We looked for a crystal with a surface energy of 1.60 J/m², give or take 0.10 J/m², among 13 films with (10-10) faces. Candidates were calculated one by one with PBEsol in VASP 6.6.1.

From earlier calculations, the candidates have the following values of mean nearest-neighbour distance:

```
candidate,crystal structure,film,mean nearest-neighbour distance (Å)
CdSe(10-10),wurtzite,14.9 Å,2.602
Ni3Mo2P(10-10),P6_3/mmc,12.2 Å,2.385
CoSn(10-10),P6/mmm,15.1 Å,2.546
PtBi(10-10),NiAs type,15.1 Å,2.783
CdTe(10-10),wurtzite,7.9 Å,2.750
Hf2TaC3(10-10),P-3m1,5.6 Å,2.096
HfN(10-10),NiAs type,5.4 Å,2.160
Cd(10-10),hcp,12.7 Å,2.933
Ce2ZrO6(10-10),P-3m1,13.0 Å,2.160
CrFeSb2(10-10),P-3m1,10.2 Å,2.563
Ni2P(10-10),P-62m,10.1 Å,2.202
SrMg2(10-10),P6_3/mmc,11.1 Å,3.292
TiMoN2(10-10),P-3m1,7.4 Å,2.068
```

The choice is guided by earlier results for films with (10-10) faces, where the surface energy is mostly lower when the mean nearest-neighbour distance is larger.

A first calculation for PtBi(10-10) gives a surface energy of 0.73 J/m². The result is below the target, so the next candidate should have a smaller mean nearest-neighbour distance. CoSn(10-10), with 2.546 Å, comes out at 1.66 J/m². That fits, so the search stops with this crystal.